# Picking out one of the tungsten-doped crystals that contain oxygen with a given substitution energy

Among 9 tungsten-doped crystals that contain oxygen, which one has a substitution energy of 2.1 eV, within 0.2 eV? We calculate the substitution energy one candidate at a time with r2SCAN in the unnamed code. To start with, this is the distance to the site's neighbours of each candidate from earlier calculations:

```
candidate  crystal structure                            defect  mean distance to neighbours (Å)
LaVO4                 P2_1/c         W-doped, cell of 24 atoms                            1.805
Ti4O5                   I4/m         W-doped, cell of 36 atoms                            2.124
Ba2Nb5O9              P4/mmm         W-doped, cell of 32 atoms                            2.076
BaMoO4                I4_1/a         W-doped, cell of 24 atoms                            1.783
MgMn2O8                    –  W-doped, sheet, cell of 33 atoms                            1.776
BaTiO3                  P4mm         W-doped, cell of 40 atoms                            1.950
ScV2AgO7                  C2         W-doped, cell of 33 atoms                            1.801
MgMoO4                  C2/m         W-doped, cell of 24 atoms                            1.778
Mg3Nb6O11              P-3m1         W-doped, cell of 40 atoms                            2.100
```

What guides the choice is a trend in earlier results for tungsten-doped crystals that contain oxygen: where the distance to the site's neighbours is larger, the substitution energy is mostly higher too.

Beginning with W-doped LaVO4, we get a substitution energy of 2.5 eV.

The result is too high, so a crystal with a smaller distance to the site's neighbours comes next: W-doped MgMoO4, with a distance to the site's neighbours of 1.778 Å. It gives −0.7 eV.

A straight line through the last two results puts the target at a distance to the site's neighbours of about 1.802 Å. Among the candidates left, W-doped ScV2AgO7 comes nearest with 1.801 Å, and it gives 1.9 eV.

That settles it: this crystal is the one we were looking for.